# A worked search through crystals of space group Fm-3m for a given density of states near the Fermi level

Here it is shown how one of 16 crystals of space group Fm-3m can be found with a density of states near the Fermi level within 0.030 states/eV per atom of 0.888 states/eV per atom. Each calculation is made with LAK in VASP 6.6.1 and covers a single candidate. From earlier calculations, the mean nearest-neighbour distance is already available for every candidate. These values are shown below.

```
candidate  mean nearest-neighbour distance (Å)
Ni3Sn                                    2.580
AlMo3                                    2.745
Ba2CoMoO6                                2.154
Sr2ZrFeO6                                2.097
AlNi3                                    2.460
Y6Al2C                                   2.639
La2ScTiO6                                2.159
SrCaRu2O6                                2.146
La2AlRuO6                                2.069
NaNdZr2O6                                2.245
Y6Al2O                                   2.620
Ta3Mo                                    2.868
Sr2TiBiO6                                2.180
Si3Sn                                    2.838
Ge3Sn                                    3.051
Sr2FeSnO6                                2.127
```

The choice of candidates can be guided by earlier results for crystals of space group Fm-3m. In those, the density of states near the Fermi level was mostly higher when the mean nearest-neighbour distance was larger. The calculation is first made for La2ScTiO6, giving 0.490 states/eV per atom. This result is too low, so a crystal with a larger mean nearest-neighbour distance is chosen next: Y6Al2O, whose mean nearest-neighbour distance is 2.620 Å. It gives 0.953 states/eV per atom. The next candidate is chosen with a straight line through the last two results, which meets the target at a mean nearest-neighbour distance of about 2.555 Å. This is closest to Ni3Sn (2.580 Å), which gives 0.724 states/eV per atom. Here a search is seen to end without a result. The guiding rule and the values obtained so far suggest that the wanted mean nearest-neighbour distance lies between 2.580 Å and 2.620 Å. However, no remaining candidate has a mean nearest-neighbour distance in this window, so no further run is made. The closest value, 0.953 states/eV per atom, belongs to Y6Al2O.